### Finding a crystal with a target ionisation energy among films with (100) faces

This search goes through 10 films with (100) faces to find one whose ionisation energy is 4.557 eV, within 0.080 eV. Candidates are run one at a time with PBE in Quantum ESPRESSO. We start from the band gap of the candidates, taken from earlier calculations and collected in the table below.

\begin{tabular}{lrrr}
\hline
candidate & crystal structure & film & band gap (eV) \\
\hline
PbSbBrO2(100) & I4mm & 3.9 Å & 2.580 \\
Zn4CdTe4S(100) & Imm2 & 6.5 Å & 1.746 \\
Nb2O5(100) & C2/m & 19.4 Å & 1.481 \\
Sr2HfTiO6(100) & I4/m & 8.5 Å & 2.919 \\
MgCu2O3(100) & Pmmn & 8.1 Å & 0.170 \\
ScGaO3(100) & C2/m & 6.3 Å & 3.561 \\
CaPbB4C4(100) & I422 & 10.8 Å & 0.619 \\
GaIn2N3(100) & Cmc2\_1 & 15.6 Å & 0.414 \\
TiO2(100) & rutile & 13.9 Å & 2.224 \\
Ga2InN3(100) & Cmc2\_1 & 5.0 Å & 1.104 \\
\hline
\end{tabular}

The search is guided by a trend seen in earlier results for films with (100) faces. Those with a larger band gap mostly also have a higher ionisation energy.

For the first candidate, Zn4CdTe4S(100), the calculation gives 5.424 eV. That is too high, so the next candidate has a smaller band gap: CaPbB4C4(100), with 0.619 eV. It gives 4.649 eV. From a straight line through the last two points, the target should lie near a band gap of 0.485 eV. Among the remaining candidates, GaIn2N3(100) (0.414 eV) is closest, and it yields 5.173 eV. With GaIn2N3(100), the value moved away from the target instead of toward it. The band gap alone does not decide the outcome, and we continue. Since the value is too high, we pick MgCu2O3(100), whose band gap is smaller at 0.170 eV. The calculation gives 4.571 eV. Its result is within the tolerance, so the search stops here with this crystal as the answer.